### Setting pressure to reach a chosen lattice parameter c in CdZnS2 (P-4m2)

For CdZnS2 (P-4m2), the question is which pressure yields a lattice parameter c of 5.663 Å, within 0.002 Å. The answer is sought through PBEsol calculations performed with CP2K 2026.2. Only the settings 0, 0.5, 1 and 2 GPa are accessible to the calculations.

The run at 0 GPa returns 5.676 Å.

At this stage the result is too high. It is known that pressure usually shortens the lattice parameters. The search therefore moves to 0.5 GPa, where the value is 5.662 Å. At 0.5 GPa, the result of 5.662 Å lies within the tolerance, and the search ends after two runs.